This search goes through 8 crystals of space group C2 to find a band gap of 4.1 eV, within 0.2 eV. One candidate is calculated at a time, using SCAN in VASP 6.6.1. The crystal structures were relaxed beforehand with PBEsol.

The candidates and their known mean atomic masses are as follows.

| candidate | mean atomic mass (u) |
|---|---|
| La2AuPt3Si2Sn2 | 135.36 |
| Si3GeO8 | 23.74 |
| CrCdSi | 64.16 |
| HfTiO4 | 48.39 |
| Li3AgPt2H4 | 52.29 |
| CdSn2TeSe2 | 105.90 |
| Zr2Hf3SnO2 | 108.58 |
| ZrTiO4 | 33.85 |

Among crystals of space group C2, a higher mean atomic mass mostly goes with a smaller band gap, according to earlier results. The search uses this as a guide.

The first calculation, for HfTiO4, gives 2.9 eV. That is too low, so the next candidate has a lower mean atomic mass: Si3GeO8, with 23.74 u. It gives 5.4 eV. Joining the last two results by a straight line suggests a mean atomic mass of about 36.56 u. ZrTiO4, at 33.85 u, is the nearest remaining candidate and gives 3.0 eV. No match was found. Judging by the results so far and the rule behind the search, the mean atomic mass of the wanted crystal should lie between 23.74 u and 33.85 u. No candidate left to try has a mean atomic mass in that interval. The closest was ZrTiO4, at 3.0 eV.